We determine the pressure at which the lattice parameter a of Ga2BiAs (P-4m2) reaches 5.264 Å, within 0.002 Å, using PBEsol calculations in the unnamed plane-wave code. Calculations are available only at 0, 0.5, 1, 1.5 and 2 GPa.

A first run at 0 GPa returns 5.275 Å. It is known that pressure usually shortens the lattice parameters. As the result was too high, the search moved to 1 GPa and obtained 5.251 Å. From the last two runs, a linear estimate puts the target at about 0.46 GPa. The closest available setting is 0.5 GPa, which gives 5.263 Å. With this, the search for 5.264 Å is complete after three runs.